The question for Si (diamond) is at which share of Si replaced by Ge its lattice parameter a reaches 5.46 Å, within 0.01 Å. We answer it with PBEsol calculations in GPAW. We can run the calculations at 0, 25, 50, 87.5 and 100 % and at no other settings.

Starting point: 25 %, which gives 5.50 Å. That is too high, and one run does not show which way to move, so the second run goes at 50 %. It gives 5.56 Å. A linear estimate from the last two points puts the target near 8 %, so we run the closest setting, 0 %, and get 5.44 Å. Between 0 % and 25 % the result crosses 5.46 Å, but there is no setting in between, and neither end is close enough. We report 0 %, which gives 5.44 Å. A linear estimate places the target near 8 %.

The runs described above are gathered in the following table, listed in the order they were run.

```
share replaced (%)	a (Å)
25	5.50
50	5.56
0	5.44
```